# Which of the crystals that contain platinum has the wanted shear modulus

There are 9 crystals that contain platinum to choose from. The target is a shear modulus of 33.64 GPa, with a tolerance of 1.00 GPa. The candidates are calculated one after another with SevenNet-0 in SevenNet 0.13.0. Earlier calculations provide the formation energy of all candidates. These values are listed below.

| candidate | structure | formation energy (eV/atom) |
|---|---|---|
| HfCoPtSi2 | I-4m2 | -0.79 |
| Ni2Pt2RhRu | C2 | 0.02 |
| Au2PdPt | P2/m | 0.00 |
| YZrPt2 | Amm2 | -1.12 |
| NiCu2Pt | P3m1 | 0.00 |
| NiPt3S4 | Pmmm | -0.41 |
| Co2Cu4PdPt | P4mm | 0.04 |
| YbPd4Pt | Cmmm | -0.48 |
| Fe2NiPt | R-3m | 0.04 |

Among crystals that contain platinum, a higher formation energy mostly goes with a higher shear modulus. This is known from earlier results. It helps us choose the next candidate. The first candidate is YbPd4Pt. Its shear modulus comes out as 45.10 GPa. The value lies above the target. A crystal with a lower formation energy is therefore next. This is HfCoPtSi2, at -0.79 eV/atom. The result is 37.17 GPa. This is too high. The next choice is YZrPt2, which has a lower formation energy of -1.12 eV/atom. Its result is 21.59 GPa. After three runs, no matching crystal was found. The search rule and the earlier results set the expected formation energy between -1.12 eV/atom and -0.79 eV/atom. However, no untried candidate has a formation energy in this interval. The nearest result belongs to HfCoPtSi2, with a value of 37.17 GPa.